We want the density of FeCoB2 (P2_1/m) to come to 7.11 g/cm³, within 0.01 g/cm³, by changing the biaxial strain in the (001) plane. Calculations with PBE in VASP show when it does. The choice is limited to -1.6, -0.8, 0, +0.8 and +1.6 %, the only settings at which runs can be made.

The search begins at 0 %, which gives 7.21 g/cm³.

The value is too high. Since stretching a crystal usually lowers its density, the next setting to try is +0.8 %, which gives 7.16 g/cm³.

From the last two runs, a linear estimate puts the target at about +1.60 %. At +1.6 %, the nearest available setting, the result is 7.11 g/cm³.

That is close enough to 7.11 g/cm³, so we stop.

Here are all the runs from this text, in the order they were carried out.

```
strain (%)  density (g/cm³)
0                      7.21
0.8                    7.16
1.6                    7.11
```